Calculations with LDA in SIESTA 5.4.2 are used to find the strain along [010] under uniaxial stress that gives ZrTiO4 (Cm) a uniaxial stress of 3.077 GPa, with a tolerance of 0.300 GPa. Runs are available at -1.6, -0.8, +0.8 and +1.6 % and at no intermediate or further settings.

The first run, at -1.6 %, gives -2.744 GPa. So far the result is too low. From physics, more stretching needs more tensile stress. Accordingly, +0.8 % was run next, and it gave 1.506 GPa.

A linear estimate from the last two results gives about +1.69 %. The closest setting that can be used is +1.6 %, and it gives 3.006 GPa. The result is within the tolerance, which ends the search. In total, three runs were needed.